The aim was to find, among 15 crystals that contain gallium, a crystal with a band gap of 0.84 eV within 0.05 eV. Calculations used LDA in GPAW, one candidate after another.

The candidates and their mean nearest-neighbour distance, taken from earlier calculations, are given below.

| candidate | structure | mean nearest-neighbour distance (Å) |
|---|---|---|
| GaInSbP | Pmm2 | 2.4981 |
| ZrGaNi2 | Heusler | 2.5863 |
| AlGa3Te2Se2 | P3m1 | 2.4909 |
| Al2Ga2AsP3 | Cm | 2.3603 |
| GaNi3 | Fm-3m | 2.4038 |
| LiGaBr4 | Cmmm | 2.5112 |
| ScGaCu2 | Heusler | 2.6117 |
| Ga2FeWGe2 | P-4m2 | 2.4952 |
| ScGaCu2S4 | I-42m | 2.2825 |
| Al3Ga2 | Immm | 2.7641 |
| GaInBi2 | P-4m2 | 2.7587 |
| Ga2Ge2O5 | P-3m1 | 2.1072 |
| Al3Ga5Te8 | P3m1 | 2.5474 |
| GaS | P6_3mc | 2.3256 |
| AgGaS2 | I-42d | 2.3315 |

Among crystals that contain gallium, a larger mean nearest-neighbour distance mostly goes with a smaller band gap, according to earlier results. This trend guided the search.

The first calculation, for GaS, gives 1.31 eV. To lower the result, we chose AlGa3Te2Se2, whose mean nearest-neighbour distance is larger (2.4909 Å). This gives 0.51 eV. A linear estimate places the target near a mean nearest-neighbour distance of 2.4227 Å. The closest remaining candidate is GaNi3, with 2.4038 Å, which gives 0.00 eV. The result for GaNi3 moved away from the target, against the rule of thumb. The mean nearest-neighbour distance is not all that counts. To raise the result, we chose AgGaS2, whose mean nearest-neighbour distance is smaller (2.3315 Å). This gives 0.83 eV. This crystal meets the target of 0.84 eV, and the search ends.